Among 10 point defects in crystals that contain magnesium, one with a substitution energy of 1.312 eV, within 0.200 eV, is sought. Calculations with r2SCAN in the unnamed plane-wave code are run one candidate at a time. We start from known values of the change in volume per atom. Earlier calculations give them for all candidates, as listed below.

| candidate | crystal structure | defect | change in volume (%) |
|---|---|---|---|
| Mg3Sc2Ru | P4/mmm | Li-doped, cell of 54 atoms | 0.0 |
| KNaMg2F6 | P4/mmm | Cs-doped, cell of 40 atoms | 2.3 |
| MgZnSiO4 | Imma | B-doped, cell of 56 atoms | 0.1 |
| MgZnTe2 | R3m | Ga-doped, cell of 32 atoms | 1.3 |
| Li2MgBi | P4/mmm | Sb-doped, cell of 32 atoms | −0.8 |
| Mg2SiO4 | spinel | In-doped, cell of 56 atoms | 2.6 |
| MgSiN2 | Pna2_1 | V-doped, cell of 32 atoms | 1.8 |
| MgSe | zinc blende | Cd-doped, cell of 54 atoms | 0.3 |
| Mg2Pd3Si | R-3m | Ge-doped, cell of 24 atoms | 0.9 |
| MgZn6CdO8 | Cm | P-doped, cell of 32 atoms | 3.3 |

Among point defects in crystals that contain magnesium, a larger change in volume per atom mostly goes with a higher substitution energy. This follows from earlier results and guides the search. The search begins with Ge-doped Mg2Pd3Si. Its substitution energy is 0.365 eV. The result is below the target. The next choice is Ga-doped MgZnTe2, with a larger change in volume per atom of 1.3 %. It gives 1.213 eV. The value fits the target within the tolerance. The search ends after two runs.